We searched for the strain along [010] under uniaxial stress that brings the minimum direct gap of WSeS (Cm) to 1.37 eV within 0.01 eV, using rev-vdW-DF2 in VASP. Prior to these runs, each structure was relaxed with PBE+D3(BJ). Runs are available only at -1.5, 0, +1.5 and +3 %.

The first run, at +1.5 %, gives 1.42 eV. The value is too high. With only one point, the direction is unclear, so we try −1.5 %, which gives 1.33 eV. A linear estimate from the last two runs puts the target at about −0.2 %, so we run the closest setting, 0 %, and get 1.38 eV. That meets the target: 0 % gives 1.38 eV, after three runs.

Every run, listed in the order it was made:

| strain (%) | minimum direct gap (eV) |
|---|---|
| 1.5 | 1.42 |
| −1.5 | 1.33 |
| 0 | 1.38 |